The target is a band gap of 4.225 eV for Cs2TiCl6 (Fm-3m), within 0.010 eV, and the setting to find is the pressure. The runs used PBE0 in VASP. Before these calculations, the structures were relaxed with PBEsol, a different method. Settings other than 0, 1.5, 3, 4.5 and 6 GPa cannot be run.

Run one, at 0 GPa: 4.389 eV. With the first run at the limit of the range giving a value that was too high, every remaining setting lies on one side of it. Next in line was 1.5 GPa, which gave 4.322 eV.

From a straight line through the last two points, the target falls at about 3.7 GPa. At 3 GPa, the nearest setting, the result is 4.274 eV. A linear estimate through the last two runs gives about 4.5 GPa. 4.5 GPa is the nearest setting there, with 4.230 eV. This meets the target of 4.225 eV within the tolerance, and the search stops after four runs.